Which of these 12 crystals that contain oxygen has a maximum zone-centre phonon frequency without LO shift of 633 cm⁻¹, to within 10 cm⁻¹? We find out by calculating candidates one after another with PBE in VASP 6.6.1.

The mean nearest-neighbour distance for each candidate is already known from earlier calculations:

| candidate | structure | mean nearest-neighbour distance (Å) |
|---|---|---|
| HfGeO3 | Amm2 | 1.9636 |
| HfGeO4 | P-4m2 | 1.9543 |
| HfAl2GeO6 | P4/mmm | 1.9795 |
| KTaO3 | cubic perovskite | 2.1811 |
| Lu2Si2O7 | C2/m | 1.7443 |
| Sr2ScTaO6 | C2/m | 2.1227 |
| ZrSiO4 | Cmmm | 1.8668 |
| Mg4ZnO5 | C2/m | 2.1226 |
| LaGaO3 | R-3c | 2.0868 |
| Na2NiO2 | Immm | 2.0787 |
| NaYO2 | R-3m | 2.3618 |
| CaTi2PbO6 | Pmm2 | 1.9728 |

Within crystals that contain oxygen, the maximum zone-centre phonon frequency without LO shift is mostly lower when the mean nearest-neighbour distance is larger, based on earlier results. We lean on that here.

The first candidate is HfAl2GeO6, and its maximum zone-centre phonon frequency without LO shift comes out at 811 cm⁻¹.

The result is above target, so a larger mean nearest-neighbour distance is called for. Sr2ScTaO6 has 2.1227 Å and comes out at 801 cm⁻¹.

That is too high, so we move to a crystal with a larger mean nearest-neighbour distance: NaYO2, at 2.3618 Å. It gives 467 cm⁻¹.

The straight line through the two most recent results hits the target at about 2.2430 Å in mean nearest-neighbour distance. Nearest remaining is KTaO3, at 2.1811 Å, giving 506 cm⁻¹.

Summary of where the search ended: after four runs, the results and the guiding rule point to a mean nearest-neighbour distance between 2.1227 Å and 2.1811 Å. None of the candidates we have not yet tried sits in that window. For reference, the nearest value we found was 506 cm⁻¹, for KTaO3.